The question: which of 11 crystals of space group I4/mmm has a bulk modulus of 36 GPa, within 6 GPa? The bulk modulus is calculated with PBE in VASP, one candidate at a time. The following table lists the volume per atom of the candidates. All values come from earlier calculations.

```
candidate  volume per atom (Å³)
Be12Ni                      8.2
Ti2Zn                      16.3
HfAl3                      17.2
TiNb2N3                    10.4
Ba2ZrO4                    17.4
Bi2TeO2                    20.8
Sc2GaInN4                  11.6
Na4BrCl3                   24.1
K5Sr2P3                    34.4
Al2Ni                      13.5
Sr4Bi2O                    32.3
```

Earlier results for crystals of space group I4/mmm show a trend. Those with a larger volume per atom mostly have a lower bulk modulus. We use this to guide the choice.

We start with TiNb2N3. The result is 299 GPa. The result is too high. K5Sr2P3 has a larger volume per atom, namely 34.4 Å³. It comes out at 20 GPa. Linear estimate from the last two results: volume per atom about 33.0 Å³. Closest remaining candidate Sr4Bi2O (32.3 Å³) gives 38 GPa. That crystal meets the target of 36 GPa. The search ends after three runs.